Task: find the biaxial strain in the (0001) plane at which the mean nearest-neighbour distance of ScAl2N3 (P3m1) reaches 1.926 Å, within 0.001 Å. Each run calculates the mean nearest-neighbour distance with AM05 in SIESTA 5.4.2. Calculations can be run at -1, 0, +1 and +2 % and at no other settings.

Starting at 0 %, the result is 1.931 Å.

It is known that stretching a crystal usually moves its atoms apart. As the value so far is too high, -1 % is chosen next and yields 1.926 Å.

The result lies within the tolerance of the target, and the search stops after two runs.